To find an electron affinity of 4.3 eV within 0.1 eV among 15 sheets that contain selenium, the candidates are calculated one by one with PBE in CP2K. Structural relaxation preceded these calculations and was performed with PBE+D3(BJ). The band gap of the candidates, as obtained in earlier calculations, is summarised in the following table.

| candidate | form | band gap (eV) |
|---|---|---|
| ZrHf3Se7S | single layer | 0.532 |
| HfPt2Se6 | 2 layers | 0.604 |
| Hf4PtSe2S8 | single layer | 0.914 |
| PtSe2 | parallel, Se over Se | 0.853 |
| Pt2SnSe6 | single layer | 1.077 |
| WSe2 | 3 layers | 1.089 |
| HfSe2 | 5 layers | 0.465 |
| ZrHfSe4 | 2 layers | 0.339 |
| ZrSe3 | single layer | 0.288 |
| PtSn2Se4S2 | single layer | 1.068 |
| Ta2GaBiSe8 | 2 layers | 0.604 |
| W2Se3S | 2 layers | 1.333 |
| Ta2Se5 | single layer | 0.798 |
| ZrHf3Se4S4 | single layer | 0.652 |
| VPt2Se6 | 2 layers | 0.209 |

Within sheets that contain selenium, earlier results link a larger band gap to a smaller value of electron affinity in most cases. The candidates are chosen accordingly.

First, VPt2Se6 is calculated, giving an electron affinity of 4.8 eV.

This result is too high, so the next candidate has a larger band gap: HfSe2, with 0.465 eV. It gives 5.1 eV.

Contrary to the rule of thumb, HfSe2 lies further from the target than the previous candidate. Other factors besides the band gap evidently matter, and the search goes on. To bring the value down, the next candidate is Hf4PtSe2S8, with a larger band gap of 0.914 eV. Its result is 5.1 eV.

The result lies above the target. The search therefore moves to WSe2, whose band gap is larger at 1.089 eV, and obtains 3.7 eV.

A linear estimate from the last two results puts the target near a band gap of 1.014 eV. The nearest remaining candidate is PtSn2Se4S2 (1.068 eV), which yields 4.6 eV.

To bring the value down, the next candidate is Pt2SnSe6, with a larger band gap of 1.077 eV. Its result is 4.3 eV.

With this result the search for a crystal matching 4.3 eV is complete.